Which of 8 crystals of space group P6_3/mmc that contain antimony has a formation energy of -0.1517 eV/atom, within 0.0100 eV/atom? We calculated the formation energy for one candidate at a time with PBE in Quantum ESPRESSO.

The volume per atom of each candidate is already known from earlier calculations:

| candidate | volume per atom (Å³) |
|---|---|
| KHgSb | 36.006 |
| TiCuSb | 17.045 |
| Ta2Sb | 19.275 |
| CsHgSb | 42.228 |
| LiBeSb | 19.491 |
| PdSb | 25.393 |
| NaHgSb | 30.372 |
| Li3Sb | 19.732 |

The choice is guided by earlier results for crystals of space group P6_3/mmc that contain antimony: in these, a larger volume per atom usually comes with a lower formation energy.

The search starts with Ta2Sb, giving 0.2680 eV/atom. The value is too high, so the next candidate, KHgSb, has a larger volume per atom (36.006 Å³). It yields -0.3669 eV/atom. From the last two runs, a linear estimate points to a volume per atom of about 30.335 Å³. NaHgSb, with 30.372 Å³, is closest among the rest and yields -0.2194 eV/atom. A linear estimate from the last two points suggests a volume per atom near 27.786 Å³. The closest remaining candidate is PdSb, at 25.393 Å³, giving -0.1504 eV/atom. That identifies the crystal sought, and no further candidates are needed.